For Ge3PbTe4 (R3m) we search for the pressure that gives a reflectance at 589 nm of 59.1 % within 0.5 %. Each run is an HSE06 calculation in VASP 6.6.1. Runs are possible only at 0, 1, 2 and 3 GPa.

Our first setting is 0 GPa. It gives 52.7 %. Because the first run already used an extreme setting and its value was too low, the search can only move in one direction. We tried 1 GPa next, which gives 56.8 %. A linear estimate from the last two runs points to about 1.6 GPa. We run at the closest available setting, 2 GPa, and get 59.2 %. That is within the tolerance, so the search ends here.